At which biaxial strain in the (001) plane does the band gap of TiO2 (I4_1/amd) come to 3.28 eV, within 0.02 eV? Calculations with G0W0@PBE in VASP 6.6.1 answer this. The structures used here come from an earlier relaxation with PBEsol. Runs are available only at the following settings: 0, +1, +2 and +3 %.

Starting at 0 %, the calculation gives 3.61 eV. A first run at the edge of the range gave too high a value. There is nothing further out to try, so the search moves inward to +1 %, which yields 3.48 eV. A straight line through the last two runs reaches the target at about +2.5 %. The nearest available setting is +3 %, which gives 3.28 eV. This is close enough to 3.28 eV, so no further runs are needed.